For LaAgO2 (R-3m) we are looking for the pressure that gives a lattice parameter a of 3.704 Å, with a tolerance of 0.007 Å. The calculations use PBE+SOC in the unnamed code. The list of possible settings is short: 0, 2.5, 5 and 10 GPa. Nothing outside that list can be run.

At 0 GPa, our first calculation comes out at 3.841 Å. Here the physics tells us where to go: pressure usually shortens the lattice parameters. Our value is too high, so we step to 5 GPa and get 3.769 Å. Putting a straight line through the last two results puts the target at roughly 9.5 GPa. The closest setting is 10 GPa, and there we get 3.708 Å. That falls within the tolerance, so we are done.